The task is to find the strain along [010] under uniaxial stress that brings the minimum direct gap of Al3InN4 (Cm) to 3.18 eV within 0.01 eV. I use mBJ in VASP for each run. I did not relax the structures again, as this had been done beforehand with r2SCAN. I can only carry out calculations at -1.5, -0.75, 0, +0.75 and +1.5 % and at no other setting.

At 0 % I obtain 3.22 eV.

The value is above the target. To learn which direction lowers it, I run a second point at -0.75 % and get 3.18 eV.

This satisfies the tolerance, so no further run is needed.